Which of 9 crystals that contain tantalum has a transverse speed of sound of 2.496 km/s, within 0.080 km/s? I calculate the transverse speed of sound with r2SCAN in the unnamed code, one candidate at a time.

Below, each candidate is listed with its mean atomic mass, which I already have.

| candidate | structure | mean atomic mass (u) |
|---|---|---|
| Ta2SiC | P4/mmm | 100.5 |
| TaAgPt3 | Cm | 174.8 |
| TaVC | P3m1 | 81.3 |
| Ta8Cr | I4/mmm | 166.6 |
| Sr3TaGa3Si2O14 | P321 | 40.6 |
| Hf2TaNbC4 | P4/mmm | 84.9 |
| Ta3Mo3CN5 | P2 | 76.1 |
| TiTaAlW | F-43m | 109.9 |
| Ta4NiPt | I422 | 162.9 |

Earlier results for crystals that contain tantalum show that those with a higher mean atomic mass mostly have a smaller value of transverse speed of sound. I use this to choose the next candidate.

I start with TaAgPt3, which gives 2.160 km/s. The result is below the target. Next is Ta4NiPt, with a lower mean atomic mass of 162.9 u, which gives 2.545 km/s. This crystal meets the target, and I end the search.